# A target Debye temperature among crystals of space group P4/mmm

Which of 14 crystals of space group P4/mmm has a Debye temperature of 163 K, within 20 K? I calculate the Debye temperature with SevenNet-l3i5 in SevenNet, one candidate at a time. The following table lists the volume per atom for every candidate, as known from earlier calculations.

| candidate | volume per atom (Å³) |
|---|---|
| Ba2HfPbO6 | 15.63 |
| V2MnFe | 11.85 |
| BaSrHf2O6 | 14.52 |
| Hf3Ti5N8 | 10.50 |
| HfCrN2 | 10.59 |
| KLaHf2O6 | 14.03 |
| TaRuPb2O6 | 13.32 |
| Al6CuW | 14.74 |
| La2In8Co | 25.25 |
| RbKBr2 | 35.08 |
| NaEuZn2 | 25.26 |
| ZrHfCN | 12.42 |
| BaTaPO2 | 17.17 |
| BaCaNb2O6 | 13.82 |

Earlier results on crystals of space group P4/mmm link a larger volume per atom to a lower Debye temperature in most cases, and I rely on that when picking candidates. The first candidate is TaRuPb2O6. Its Debye temperature comes out as 364 K. That is too high, so I turn to a crystal with a larger volume per atom: NaEuZn2, whose volume per atom is 25.26 Å³. It gives 161 K. So this is the crystal the search was after, and I stop here.